We want the strain along [100] under uniaxial stress that brings the volume per atom of GaInS3 (Cmc2_1) to 21.74 Å³, to within 0.01 Å³. Calculations with MACE-MPA-0+D3(BJ) in MACE 0.3.16 are used to find it. Runs are limited to -3, -2, -1 and 0 %, and no other setting can be chosen.

At 0 %, the first calculation gives 21.98 Å³. The next run uses -1 %. It was chosen because the value so far is too high and because stretching a crystal usually gives it more volume. The result is 21.90 Å³. A linear estimate based on the last two runs points to about -3.0 %. At -3 %, the closest setting available, we obtain 21.74 Å³. Since this is close enough to 21.74 Å³, within the tolerance, no further runs are needed. The search took three runs in total.